## Search for a wanted electron affinity among sheets that contain selenium

We look for a crystal with an electron affinity of 5.36 eV, within 0.05 eV, among 9 sheets that contain selenium. Candidates are calculated one at a time with LDA, using GPAW. The structures used here come from an earlier relaxation with r2SCAN+D3(BJ). From earlier calculations, the band gap is already known for each candidate. The values are as follows.

```
candidate           form  band gap (eV)
ZrSeS           2 layers            0.6
Sb4Te5Se    single layer            0.6
HfSe2       single layer            0.5
ZrHf2Se6        2 layers            0.3
ZrHf2Se2S4  single layer            0.8
AlSe            2 layers            1.3
Zr2Se3S     single layer            0.4
MoTeSe          3 layers            1.0
TiSn3SeS7   single layer            0.4
```

For sheets that contain selenium, earlier results indicate that the electron affinity is mostly smaller where the band gap is larger. The choice of candidates follows this trend.

1. We start with TiSn3SeS7, which gives 6.22 eV.
2. Since the value is too high, the next choice is ZrHf2Se2S4, with a larger band gap of 0.8 eV. The result is 5.37 eV.

With this result, the search for a crystal near 5.36 eV is complete.